For Sr3ZrTi2O9 (P4/mmm), the biaxial strain in the (001) plane is sought at which the mean nearest-neighbour distance equals 2.1563 Å within a tolerance of 0.0009 Å. The mean nearest-neighbour distance is calculated with MACE-MPA-0 using MACE. Calculations are available only at 0, +0.8, +1.6 and +2.4 %.

Initially, a run is made at +0.8 %. It returns 2.1505 Å.
Because stretching a crystal usually moves its atoms apart, a value that is too low points to +1.6 % as the next setting. This run gives 2.1565 Å.
This satisfies the tolerance. The search therefore ends, having required two runs in total.
If interpolated between the runs, a value of exactly 2.1563 Å is obtained at approximately +1.573 %.